### Screening crystals that contain lithium for a target band gap

The search covers 13 crystals that contain lithium, with the goal of a band gap of 4.234 eV within 0.300 eV. One candidate at a time is calculated with mBJ, run in VASP. All crystals were first relaxed with r2SCAN, and the calculations were then performed on the relaxed structures. For all candidates, the mean atomic mass is known in advance, as shown below.

\begin{tabular}{lrr}
\hline
candidate & structure & mean atomic mass (u) \\
\hline
LiNbO3 & R3c & 29.57 \\
Li8GeSnO8 & Amm2 & 20.83 \\
Li2AlInTe4 & I-4 & 83.26 \\
LiAuTe4 & P2/c & 119.05 \\
Li4ZrTiO6 & C2 & 21.90 \\
Cs2LiLuCl6 & R-3m & 66.04 \\
Li2La2Si3O10 & I4/mmm & 31.53 \\
NaLiY2Se4 & Cm & 65.45 \\
LiAlC2O6 & R-3 & 15.39 \\
LiNbO3 & R-3c & 29.57 \\
Li2BiSbTe4 & Pmma & 106.88 \\
Li3Sb & I4/mmm & 35.65 \\
Ca2LiReO6 & Fm-3m & 36.93 \\
\hline
\end{tabular}

Earlier results for crystals that contain lithium show that those with a higher mean atomic mass mostly have a smaller band gap. This trend guides the choice of the next candidate.

The search starts with Li8GeSnO8. Its calculated band gap is 5.190 eV. As the result exceeds the target, we turn to a crystal with a higher mean atomic mass, namely Li3Sb (35.65 u), which yields 1.298 eV. A straight line through the last two results puts the target at a mean atomic mass of about 24.47 u. Of the candidates left, Li4ZrTiO6 (21.90 u) comes nearest, and it gave 4.054 eV. This is the crystal the search was looking for, so no further candidates need to be checked.